Search among crystals that contain calcium for a set band gap

The aim is to find which of 9 crystals that contain calcium has a band gap of 1.7 eV, to within 0.1 eV. The band gap is calculated for one candidate at a time with PBEsol in VASP. For reference, the table below lists the formation energy of every candidate from previous calculations.

| candidate | structure | formation energy (eV/atom) |
|---|---|---|
| CaMnO3 | Pnma | -2.404 |
| BaCaPd4Bi4 | I4/mmm | -0.427 |
| Sr3CaAl6O13 | R3m | -3.080 |
| Ca2GaGe | Amm2 | -0.631 |
| Ca3Nb2SnO9 | P-3m1 | -2.622 |
| CaYGaO4 | I4mm | -2.839 |
| CaLaMg4 | F-43m | -0.109 |
| CaBe2Sb2 | P-3m1 | -0.291 |
| CaCd2SbP | P3m1 | -0.483 |

In earlier results for crystals that contain calcium, those with a higher formation energy have mostly had a smaller band gap. This trend, which holds for crystals that contain calcium, is used to guide the choice.

The first calculation, for CaBe2Sb2, gives a band gap of 0.2 eV. As the result is too low, the search moves to a lower formation energy, choosing CaMnO3 (-2.404 eV/atom). This gives 0.5 eV. This is too low, so a crystal with a lower formation energy is tried next: Sr3CaAl6O13, whose formation energy is -3.080 eV/atom. It gives 3.5 eV. On a linear estimate, the target corresponds to a formation energy near -2.674 eV/atom. Among the remaining crystals Ca3Nb2SnO9 is closest, at -2.622 eV/atom, and its result is 1.6 eV. That matches the target of 1.7 eV, and the search stops after four runs.